The goal is the biaxial strain in the (0001) plane at which SrPtSb (P-6m2) has a density of 8.037 g/cm³, to within 0.006 g/cm³. Runs use PET-OMat-S in UPET. The calculations can be run at -0.75, 0, +0.75 and +1.5 % and at no other settings.

The first run, at 0 %, gives 8.128 g/cm³. The value so far is too high. Since stretching a crystal usually lowers its density, the next setting is +1.5 %, which gives 8.037 g/cm³. This matches the target of 8.037 g/cm³ within tolerance. The search stops after two runs.